A crystal with a substitution energy of -1.459 eV (tolerance 0.300 eV) is sought among 13 gold-doped crystals. Each candidate is calculated in turn, using r2SCAN in the unnamed plane-wave code.

For reference, the distance to the site's neighbours of each candidate, known from previous calculations, is tabulated here.

```
candidate   crystal structure                      defect  mean distance to neighbours (Å)
ZrAg                   P4/nmm  Au-doped, cell of 32 atoms                             3.13
LaCu2Ge2               I4/mmm  Au-doped, cell of 25 atoms                             2.57
Al3NiCuPt                 R3m  Au-doped, cell of 24 atoms                             2.79
LuScPt2Bi2                R3m  Au-doped, cell of 24 atoms                             2.90
YMgAg                   P-62m  Au-doped, cell of 27 atoms                             3.02
AlCuPt2                P4/mmm  Au-doped, cell of 32 atoms                             2.76
Rb2MnS2                  Ibam  Au-doped, cell of 30 atoms                             2.76
Pt2Ge                   P-62m  Au-doped, cell of 27 atoms                             2.88
LiNbO3                    R3c  Au-doped, cell of 40 atoms                             2.55
MgSiO3                    R-3  Au-doped, cell of 70 atoms                             2.25
SrCd2AsP                 P4mm  Au-doped, cell of 30 atoms                             3.08
ZnCd3Te2S2               Cmm2  Au-doped, cell of 32 atoms                             2.63
LaGa2PtIr                Cmme  Au-doped, cell of 30 atoms                             2.61
```

Among gold-doped crystals, earlier results indicate that a larger distance to the site's neighbours mostly goes with a lower substitution energy. The choice of candidates was guided by this.

1. Starting with Au-doped AlCuPt2, a substitution energy of 0.863 eV is obtained.
2. Above target, hence a candidate with a larger distance to the site's neighbours: Au-doped YMgAg (distance to the site's neighbours 3.02 Å) gives -1.407 eV.

The crystal sought is therefore this one. No further candidates were examined.